Searching crystals of space group Pm-3m for a target longitudinal speed of sound

The task is to find, among 11 crystals of space group Pm-3m, one with a longitudinal speed of sound of 3.0 km/s, to within 0.2 km/s. Each candidate needs its own PET-OMAD-S calculation in UPET 0.3.1.

The mean atomic mass is known for all candidates and appears in the following table.

```
candidate,mean atomic mass (u)
La4TeS3,97
Sr3CaS4,54
HfNb3C4,63
Ba3PbSe4,117
Mg4SeO3,28
SnPb3Te4,156
Ti3InN4,39
Zr3InN4,56
CaMg3S4,30
SrCa3F8,30
Hf3InN4,88
```

The choice follows a trend from earlier results for crystals of space group Pm-3m. Where the mean atomic mass is higher, the longitudinal speed of sound is mostly lower. For SrCa3F8, the first candidate, you obtain 6.2 km/s. The value is too high. Next is La4TeS3, whose mean atomic mass of 97 u is higher, and the result is 4.5 km/s. The last two points suggest, on a straight line, a mean atomic mass of roughly 156 u. Among the remaining crystals SnPb3Te4 is closest, at 156 u. Its result is 3.0 km/s. That matches the target of 3.0 km/s, and the search ends after three runs.